Screening point defects in crystals that contain indium by maximum gap near the Fermi level

Among 10 point defects in crystals that contain indium, I looked for one with a maximum gap near the Fermi level of 2.3 eV, within 0.1 eV, calculating the maximum gap near the Fermi level with r2SCAN+D3(BJ) in the unnamed code for one candidate at a time.

For each candidate, the distance to the site's neighbours has been calculated previously and is given in the following table.

| candidate | crystal structure | defect | mean distance to neighbours (Å) |
|---|---|---|---|
| Zn2In2S5 | R3m | Se-doped, cell of 36 atoms | 2.332 |
| In2Si2O7 | C2/m | Ti-doped, cell of 44 atoms | 2.076 |
| GaInF6 | R-3 | Si-doped, cell of 32 atoms | 1.712 |
| In3CuP2Te2 | P-4m2 | Si-doped, cell of 32 atoms | 2.542 |
| InSbS | C2/m | O-doped, cell of 36 atoms | 2.133 |
| InBi3Se6 | Cm | Hf-doped, cell of 30 atoms | 2.704 |
| InAs | zinc blende | Ru-doped, cell of 32 atoms | 2.373 |
| GaIn3Se3S | P3m1 | Pb-doped, cell of 32 atoms | 2.834 |
| InSb | zinc blende | Zr-doped, cell of 32 atoms | 2.824 |
| GaInO3 | R3c | 25% Zn | 2.078 |

The search was guided by a trend seen in earlier results for point defects in crystals that contain indium, namely that a larger distance to the site's neighbours mostly comes with a smaller maximum gap near the Fermi level.

The first candidate was Ti-doped In2Si2O7, for which the maximum gap near the Fermi level came out as 3.4 eV. To bring the value down, the next crystal needed a larger distance to the site's neighbours. I took Ru-doped InAs, with 2.373 Å, and the result was 0.4 eV. A straight line through the last two results puts the target at a distance to the site's neighbours of about 2.185 Å. Of the candidates left, O-doped InSbS comes nearest, at 2.133 Å, and it gave 1.1 eV. The result being too low, the next candidate was GaInO3 with 25% Zn, which has a smaller distance to the site's neighbours (2.078 Å). It gave 2.2 eV. This crystal is therefore the one sought, found after four runs.